## Finding the biaxial strain in the (001) plane that gives Bi2S2O (P4/nmm) a specified volume per atom

For Bi2S2O (P4/nmm), the biaxial strain in the (001) plane is sought at which the volume per atom equals 21.195 Å³ within a tolerance of 0.030 Å³. The calculations are done with PET-MAD-S 1.6+D3(BJ) in UPET 0.3.1. Runs are possible at -2.25, -1.5, -0.75 and 0 %, and at no intermediate or other setting.

The initial calculation at 0 % yields 21.644 Å³. The current value is too high. It is known that stretching a crystal usually gives it more volume, so the search continues with −1.5 %, which yields 21.294 Å³.

Taking the last two runs and assuming a straight line, the target is expected near −1.92 %. The nearest possible setting is −2.25 %, and it gives 21.130 Å³. The search ends without a setting that reaches 21.195 Å³ within the tolerance. Between the neighbouring settings −2.25 % and −1.5 % the target is crossed, but neither result is close enough. Of the two, −2.25 % comes closest with 21.130 Å³. Interpolating linearly gives about −1.95 %.

The runs described above are listed in the table below, in the order in which they were carried out.

\begin{tabular}{lr}
\hline
strain (\%) & volume per atom (Å³) \\
\hline
0 & 21.644 \\
-1.5 & 21.294 \\
-2.25 & 21.130 \\
\hline
\end{tabular}